### Matching a wanted density of states near the Fermi level within a set of crystals of space group P3m1 that contain carbon

Which of 10 crystals of space group P3m1 that contain carbon has a density of states near the Fermi level of 0.36 states/eV per atom, within 0.01 states/eV per atom? The density of states near the Fermi level is calculated for one candidate at a time, with rev-vdW-DF2 in Quantum ESPRESSO. For each candidate, the known mean atomic mass is shown in the table.

\begin{tabular}{lr}
\hline
candidate & mean atomic mass (u) \\
\hline
Hf2Ge2SnC & 105 \\
VGeSnC & 64 \\
Si3SnC2 & 38 \\
SiPb4C3 & 112 \\
SiGe4C3 & 44 \\
Si4GeC3 & 28 \\
SiSn4C3 & 67 \\
HfC & 95 \\
Si3Sn2Pb2C3 & 77 \\
GePbSeC & 93 \\
\hline
\end{tabular}

We choose candidates using a trend in earlier results for crystals of space group P3m1 that contain carbon. In these, the density of states near the Fermi level is mostly higher when the mean atomic mass is higher.

1. The search begins with SiSn4C3. Its density of states near the Fermi level is 0.32 states/eV per atom.
2. This is too low, so the next candidate has a higher mean atomic mass: Si3Sn2Pb2C3, with 77 u. It gives 0.32 states/eV per atom.
3. The value falls short of the target. GePbSeC, whose mean atomic mass is higher at 93 u, is calculated next. It gives 0.36 states/eV per atom.

This crystal meets the target. The search took three runs.